Among 9 crystals of three elements, we search for one with a formation energy of -1.74 eV/atom within 0.03 eV/atom, calculating each candidate separately with MACE-MPA-0 in MACE.

From earlier calculations we already have the mean nearest-neighbour distance for every candidate:

```
candidate        mean nearest-neighbour distance (Å)
CoRu2W (P-6m2)                                 2.607
In3Sb2N (I-4m2)                                2.549
Ta2Nb5C7 (C2/m)                                2.229
Zr4Al3Ga (Pmmm)                                2.981
MgAl2Cu (Cmcm)                                 2.545
NbCr2N3 (Immm)                                 2.052
GaInO3 (R-3c)                                  2.022
ZnCdTe2 (P3m1)                                 2.743
ZnSnSb2 (I-42d)                                2.708
```

To guide the choice, we use a trend from earlier results for crystals of three elements: those with a larger mean nearest-neighbour distance mostly have a higher formation energy. A first calculation on In3Sb2N returns 0.15 eV/atom. Too high, then. Next is GaInO3, whose mean nearest-neighbour distance of 2.022 Å is smaller, and it yields -1.75 eV/atom. The search ends with GaInO3 at -1.75 eV/atom, after two runs.